Which of the crystals of space group P3m1 meets the minimum direct gap requirement

Among 11 crystals of space group P3m1, the task is to find one with a minimum direct gap of 1.036 eV, within 0.080 eV. The minimum direct gap is calculated with PBEsol in GPAW 26.7.0, one candidate at a time.

Previous calculations provide the volume per atom for all candidates, summarised here.

| candidate | volume per atom (Å³) |
|---|---|
| Sc2AsN | 19.600 |
| Zn6TeSe3S2 | 22.114 |
| AuSbO2 | 16.374 |
| BaTiSe3 | 26.228 |
| ZnPbSe2 | 28.950 |
| ZnCd3SeS3 | 24.031 |
| MgCd2S3 | 23.908 |
| LuAlO3 | 11.662 |
| Al3BN4 | 9.439 |
| AlGa2N3 | 11.416 |
| Sr2PH | 28.612 |

For crystals of space group P3m1, earlier results indicate that the minimum direct gap is mostly smaller where the volume per atom is larger. The choice of candidates follows this trend.

1. First, AuSbO2 is calculated, giving 1.472 eV.
2. This is too high, so the next candidate has a larger volume per atom: Zn6TeSe3S2, whose volume per atom is 22.114 Å³. It gives 0.316 eV.
3. A linear estimate from the last two results places the target near a volume per atom of 18.539 Å³. The closest remaining candidate is Sc2AsN (19.600 Å³), which gives 1.035 eV.

With this result, the search for a crystal near 1.036 eV is complete.